# Finding a target longitudinal speed of sound among crystals that contain thorium

Goal: a longitudinal speed of sound of 3.00 km/s, to within 0.10 km/s. The candidates are 11 crystals that contain thorium. PET-OMat-S calculations in UPET 0.3.1 are run for one at a time.

Earlier calculations give the mean nearest-neighbour distance of each candidate. The table lists them.

| candidate | mean nearest-neighbour distance (Å) |
|---|---|
| ThZn2 (P6/mmm) | 2.8293 |
| ThIn4C4 (I4/m) | 2.3043 |
| ThBi (CsCl type) | 3.4156 |
| ThRu3Si2 (P6/mmm) | 2.5678 |
| ThSbTe (P4/nmm) | 3.2398 |
| ThBiTe (P4/nmm) | 3.2610 |
| ThGd2Fe9 (R3m) | 2.5881 |
| ThBi2 (P4/nmm) | 3.2763 |
| ThAl4Co (Cmcm) | 2.5808 |
| ThPt2Ge2 (P4/nmm) | 2.6609 |
| Th2BiN2 (I4/mmm) | 2.6242 |

A rule from earlier results applies to crystals that contain thorium. Those with a larger mean nearest-neighbour distance mostly have a lower longitudinal speed of sound. So the mean nearest-neighbour distance guides the choice.

For ThSbTe, the first candidate, the calculation gives 3.61 km/s.

Above target, so the search turns to a larger mean nearest-neighbour distance. ThBi2 has 3.2763 Å and gives 2.92 km/s.

The result matches 3.00 km/s within the tolerance. The search among the crystals stops here.